**Which pressure gives PrBi2IO4 (P4/mmm) the wanted lattice parameter a**

Using the unnamed code with PBEsol, we vary the pressure for PrBi2IO4 (P4/mmm) until its lattice parameter a comes to 3.8555 Å, within 0.0050 Å. The available runs cover 0, 4, 8, 12 and 16 GPa and no other settings.

Starting from 8 GPa, the calculation returns 3.8993 Å. So far the result is too high. It is known that pressure usually shortens the lattice parameters. This points to 12 GPa as the next setting, which yields 3.8750 Å. A linear estimate from the last two runs puts the target near 15.2 GPa. We run at 16 GPa, the closest available setting, and obtain 3.8526 Å. This is within the tolerance, so the search stops here.